I ask which of 10 crystals that contain potassium has a minimum direct gap of 8.95 eV, within 0.20 eV, and calculate the minimum direct gap one candidate at a time with HSE06 in VASP 6.6.1. The structures used here had been relaxed beforehand with PBEsol, a different method.

Below, the candidates are listed with their mean atomic mass, which is already known.

```
candidate,mean atomic mass (u)
Rb2KAlF6 (Fm-3m),35
K2TaPO6 (Fm-3m),39
CsKNiF6 (F-43m),38
K2TaSbO6 (Fm-3m),48
K4BrCl3 (R-3m),43
KNaGa2Te4 (I422),89
KAgTe (P4/nmm),92
K2TaAsO6 (Fm-3m),43
K2PtH4 (I4/mmm),40
K2PtC2 (P-3m1),59
```

In earlier results for crystals that contain potassium, candidates with a higher mean atomic mass mostly showed a smaller minimum direct gap. I choose the next candidate accordingly.

1. For the first candidate, KNaGa2Te4, the calculation gives 1.32 eV.
2. Since the value is too low, the next candidate should have a lower mean atomic mass. I take Rb2KAlF6 (35 u), which yields 8.88 eV.

The value agrees with 8.95 eV within the tolerance, so this crystal is the answer to the search.